To find the biaxial strain in its plane that brings the band gap of Bi2Te3 (single layer) to 0.36 eV (within 0.01 eV), I ran a series of revPBE+SOC calculations in FLEUR. Before these calculations, the geometries had already been relaxed with PBE. My runs are limited to 0, +0.75, +1.5 and +2.25 %, with nothing in between.

At 0 % the first calculation gives 0.42 eV. With the first run placed at one end of the range of settings and its result too high, all remaining candidates lie on a single side. Among them, +1.5 % comes next, and it gives 0.36 eV. This is close enough to 0.36 eV, so no further runs were needed.